The question addressed here is which of 10 silicon-doped crystals that contain oxygen has a maximum gap near the Fermi level of 2.09 eV, within 0.10 eV. The maximum gap near the Fermi level is calculated for one candidate at a time with PBE in the unnamed code.

The table below lists the change in volume per atom of every candidate, taken from earlier calculations.

| candidate | crystal structure | defect | change in volume (%) |
|---|---|---|---|
| Al5HO8 | P6_3mc | Si-doped, cell of 28 atoms | 2.5 |
| AlInO3 | R3c | Si-doped, cell of 40 atoms | -0.2 |
| Be2Al3GaO8 | Pm | Si-doped, cell of 42 atoms | -0.1 |
| ScGaIn2O6 | R3 | Si-doped, cell of 40 atoms | -0.3 |
| Ti4SN4O | Cm | Si-doped, cell of 30 atoms | -9.0 |
| Mg2As2O7 | C2/m | Si-doped, cell of 33 atoms | -1.1 |
| AlGa3O6 | Cm | Si-doped, cell of 30 atoms | 0.7 |
| Li2GeO3 | Cmc2_1 | Si-doped, cell of 36 atoms | -1.4 |
| In2O3 | R-3c | Si-doped, cell of 30 atoms | -2.6 |
| GaBO3 | R-3c | Si-doped, cell of 40 atoms | 3.4 |

For silicon-doped crystals that contain oxygen, the change in volume per atom and the maximum gap near the Fermi level have been found to rise together in most cases, which informs the selection of the next candidate.

1. The initial candidate, Si-doped GaBO3, gives a value of 3.37 eV.
2. The value lies above the target. The next candidate is therefore Si-doped ScGaIn2O6, with a smaller change in volume per atom of -0.3 %, and its calculation yields 2.07 eV.

The value lies within the tolerance of the target, and the crystal sought has been identified after two runs.